Selecting among crystals of three elements by minimum direct gap

This section records a search among 14 crystals of three elements for one with a minimum direct gap of 0.7 eV, with a tolerance of 0.1 eV. Candidates are calculated one after another with LDA using CP2K 2026.2. The structures used had previously been relaxed with PBE. Each candidate is listed below together with its mean atomic mass, which is already known.

```
candidate  structure  mean atomic mass (u)
ScInO3           R-3                  41.6
Si2GeN4          R3m                  26.4
Fe2PbO4         Ama2                  54.7
GaAlAs2           C2                  61.6
Rb3NaH4         Pmmm                  35.4
RbAlO2         Fd-3m                  36.1
ScIn3O6           R3                  48.5
Si4GeC5          R3m                  24.5
ScInO3           R32                  41.6
LaAlO3        I4/mcm                  42.8
Mg3CdO4         P2/m                  31.2
YIn2N3         P-3m1                  60.1
AlIn5P6           Pm                  65.6
Sc2InN3        P-3m1                  41.1
```

Earlier results for crystals of three elements show that those with a higher mean atomic mass mostly have a smaller minimum direct gap. This trend, which holds for crystals of three elements, guides the choice of candidates.

The search starts with ScInO3 (R-3), which gives 3.1 eV. The value is too high. A crystal with a higher mean atomic mass is taken next, AlIn5P6 (65.6 u), and gives 0.5 eV. The last two results, taken on a straight line, point to a mean atomic mass of about 63.8 u. Of those still untried, GaAlAs2 (61.6 u) lies closest, and it gives 0.7 eV. Being within the tolerance, this crystal satisfies the search, and no further candidates are examined.